Search over strain along [0001] under uniaxial stress for a target uniaxial stress in ScAl2GaO6 (P-3m1)

Below, the strain along [0001] under uniaxial stress is varied for ScAl2GaO6 (P-3m1) until its uniaxial stress lies within 0.90 GPa of -4.81 GPa. The calculations were done in VASP with r2SCAN. Calculations are available only at the following settings: -3, -1.5, +1.5 and +3 %.

A first calculation at +3 % yields 8.63 GPa.

At this point the result is too high. It is known that more stretching needs more tensile stress. The search therefore continues with +1.5 %, and the value becomes 4.34 GPa.

A straight line through the last two runs reaches the target at about -1.7 %. The nearest setting available is -1.5 %, which gives -4.33 GPa.

With this result the target of -4.81 GPa is met, and the search ends.

All runs mentioned above appear in the table below, listed in the order in which they were made.

| strain (%) | uniaxial stress (GPa) |
|---|---|
| 3 | 8.63 |
| 1.5 | 4.34 |
| -1.5 | -4.33 |